Finding the strain along [100] under uniaxial stress that gives HfTi2CN2 (Imm2) the wanted volume per atom

For HfTi2CN2 (Imm2), the volume per atom should come to 10.261 Å³, within 0.006 Å³, and the task is to find the strain along [100] under uniaxial stress that does this. Calculations are made with PBEsol in Quantum ESPRESSO. Runs are possible only at the following settings: -1, -0.5, 0, +0.5 and +1 %.

First run: at 0 %, the value is 10.294 Å³.

The value so far is too high. Since stretching a crystal usually gives it more volume, the next run moves to −0.5 %, which gives 10.265 Å³.

The run at −0.5 %, with 10.265 Å³, meets the target. Two runs were needed.